Reaching a chosen volume per atom in BiVO4 (I4_1/amd) by adjusting strain along [110] under uniaxial stress

Our aim is to tune the strain along [110] under uniaxial stress until the volume per atom of BiVO4 (I4_1/amd) equals 14.790 Å³ within 0.005 Å³, with every step computed using PBE in VASP. Runs can be made at -2.4, -1.2, 0, +1.2 and +2.4 %, but not at values in between or beyond these.

We begin at 0 %, where the calculation yields 14.778 Å³.

The result up to this point is too low. It is known that stretching a crystal usually gives it more volume, so the setting has to be shifted accordingly, and with +1.2 % the calculation gives 14.804 Å³.

No available setting reaches the target. The two neighbouring settings 0 % and +1.2 % bracket 14.790 Å³, yet both results miss it by more than the tolerance. Of these, 0 % comes closest with 14.778 Å³, and a linear interpolation places the target at about +0.6 %.